Among 9 crystals of space group Cm, one with a volume per atom of 13.30 Å³, within 0.70 Å³, was sought. Each candidate was calculated in turn with r2SCAN in VASP 6.6.1. The table below lists the known mean atomic mass of each candidate.

| candidate | mean atomic mass (u) |
|---|---|
| Sc3InO6 | 35 |
| MgZnCd2S4 | 55 |
| Ga4Sb2AsP | 79 |
| TaNbAsP | 95 |
| Si4Ge5Sn2C | 60 |
| Ge3Sb2Te3SeS2 | 90 |
| Sc2AlGaN4 | 30 |
| AlIn6Sb2As5 | 95 |
| Zn2Hg3Te4Se | 132 |

The choice was guided by earlier results for crystals of space group Cm, in which a higher mean atomic mass mostly went with a larger volume per atom. The first candidate was Ga4Sb2AsP, with a volume per atom of 25.10 Å³. Since the value exceeded the target, Sc2AlGaN4, with its lower mean atomic mass of 30 u, was taken next, giving 10.24 Å³. A linear estimate from the last two results pointed to a mean atomic mass of about 40 u. The nearest remaining candidate was Sc3InO6 (35 u), which gave 12.43 Å³. Since the value fell short of the target, MgZnCd2S4, with its higher mean atomic mass of 55 u, was taken next, giving 23.19 Å³. Search stopped after four runs. The results and the guiding rule placed the mean atomic mass of the wanted crystal between 35 u and 55 u. No candidate left untried had a mean atomic mass in that interval. Closest result: Sc3InO6, with 12.43 Å³.